To find which of 12 crystals that contain silicon has a maximum atomic spin moment of 2.71 μB within 0.20 μB, I calculated the maximum atomic spin moment for one candidate at a time with PBE+U in VASP.

From earlier calculations we already know the volume per atom of each candidate:

```
candidate    structure  volume per atom (Å³)
CdCo2SiO5       P4/nmm                 11.72
Gd2Ir3Si5         Ibam                 16.94
CsVSi2O6        Pmn2_1                 15.98
Rb2Co2Si2O7      P-31m                 12.26
Gd3In4Si        I4/mcm                 25.61
EuIr2SiGe       P4/nmm                 18.36
RbFeSiO4        Pna2_1                 17.00
EuAu3Si         P4/nmm                 21.73
FeSiO3            C2/c                 11.73
Gd3SiGe           Cmmm                 24.98
Gd2TlSi3          Fddd                 22.30
Gd3Zn2Si3         Cmcm                 20.34
```

Earlier results for crystals that contain silicon show that those with a larger volume per atom mostly have a larger maximum atomic spin moment. That is a useful guide when choosing the next candidate.

For EuAu3Si, the first one tried, the maximum atomic spin moment is 6.73 μB. Too high. A smaller volume per atom should help, so Rb2Co2Si2O7 is next, with a volume per atom of 12.26 Å³, and it gives 2.74 μB. So this crystal is the one, found after two runs.